This search seeks the biaxial strain in the (100) plane at which the density of GaInAsP (Pmm2) equals 4.89 g/cm³ within 0.01 g/cm³, computed with PBE in VASP 6.6.1. Calculations are available only at -1, -0.5, 0, +0.5 and +1 %.

We begin at 0 % and obtain 4.82 g/cm³. With the value too low, the next step follows from physics: stretching a crystal usually lowers its density. Hence -1 %, giving 4.89 g/cm³. This is within tolerance of the target, and no further runs are needed.